Among 13 crystals of space group P3m1 that contain arsenic, I look for one with a minimum direct gap of 0.394 eV, allowing 0.050 eV either way. Each candidate is calculated separately with PBE in VASP 6.6.1.

The table shows the formation energy of the candidates, taken from earlier calculations.

```
candidate    formation energy (eV/atom)
ScAlAs2                         -0.6250
Ga6As5P                         -0.3434
Al3GaIn2As6                     -0.3467
Mg2ZnAsP                        -0.5042
AlInAs2                         -0.3300
Ga6AsP5                         -0.3947
Ga3AlAs4                        -0.3706
Cs3SbAsI9                       -0.9922
Al4Sb3As                        -0.2124
Ga5InAs3P3                      -0.3380
ScAl2BAs4                       -0.2432
AgBiAsI                         -0.1390
Al8Sb3As3P2                     -0.3395
```

Earlier results on crystals of space group P3m1 that contain arsenic link a higher formation energy to a smaller minimum direct gap in most cases, and I rely on that when picking candidates.

I start with Al3GaIn2As6, whose minimum direct gap comes out as 0.231 eV.

Since the value is too low, I choose a crystal with a lower formation energy, namely Ga6AsP5 at -0.3947 eV/atom. Its result is 0.934 eV.

That is too high, so I turn to a crystal with a higher formation energy: Ga3AlAs4, whose formation energy is -0.3706 eV/atom. It gives 0.408 eV.

That matches the target of 0.394 eV, and I stop after three runs.